We sought the pressure at which the minimum direct gap of Mg2Cd4Te3Se3 (P3m1) reached 0.62 eV to within 0.01 eV, using PBEsol calculations in Quantum ESPRESSO. Only the settings 0, 1.5, 3 and 6 GPa were accessible to the calculations.

A first run at 0 GPa gave 0.48 eV. With the first run at one end of the range and its value too low, the remaining settings all lay on one side. We ran 1.5 GPa next and obtained 0.53 eV. A straight line through the last two runs reached the target at about 4.2 GPa. The nearest available setting was 3 GPa, which gave 0.56 eV. A linear estimate from the last two runs put the target near 6.0 GPa, so we ran at 6 GPa, the closest setting available. It gave 0.62 eV. This was within the tolerance, and the search ended after four runs.